The task is to find the biaxial strain in the (10-10) plane at which Te (P3_221) has a density of 6.54 g/cm³, to within 0.01 g/cm³. I use LDA in CP2K 2026.2 for the runs. Calculations can be run at -1, -0.5, 0, +0.5 and +1 %, but not at values in between or beyond these.

The first run, at +0.5 %, gives 6.57 g/cm³.

The value so far is too high. Since stretching a crystal usually lowers its density, I moved to +1 %, which gave 6.54 g/cm³.

That is within the tolerance, so the search stops here.